Which biaxial strain in the (001) plane gives Ag3PS4 (Pmn2_1) a band gap of 0.89 eV, to a tolerance of 0.01 eV? Runs with LDA in SIESTA 5.4.2 settle the question. The crystal structures had previously been relaxed with r2SCAN. Calculations are available at the following settings only: 0, +1.2, +2.4 and +3.6 %.

The initial run is made at 0 % and gives 1.13 eV.

At the extreme setting used first, the value was too high. This leaves only the settings on one side to be tried. The run at +2.4 % gives 0.98 eV.

Linear estimation from the last two runs suggests +3.8 %. Taking the nearest available setting, +3.6 %, one obtains 0.89 eV.

This falls within the tolerance of the target, so the search ends.